What pressure brings the volume per atom of HfN (rock salt) to 11.420 Å³, within 0.040 Å³? This was settled by calculations with PBE, using CP2K 2026.2. Calculations are restricted to the settings 0, 5, 10 and 20 GPa, and no others can be run.

First, a run at 0 GPa was made, giving 11.509 Å³. It is known that pressure lowers the volume per atom. With the current value too high, the search was therefore moved to 10 GPa, where 11.122 Å³ was found. As the target is bracketed by the runs at 0 GPa and 10 GPa, a run at 5 GPa, between them, followed and gave 11.307 Å³. The search ended without a suitable setting. The results for 0 GPa and 5 GPa, which are neighbours among the available settings, enclose the target of 11.420 Å³, yet both lie outside the tolerance. 0 GPa comes closest, at 11.509 Å³, and linear interpolation between the two gives about 2.2 GPa for the target.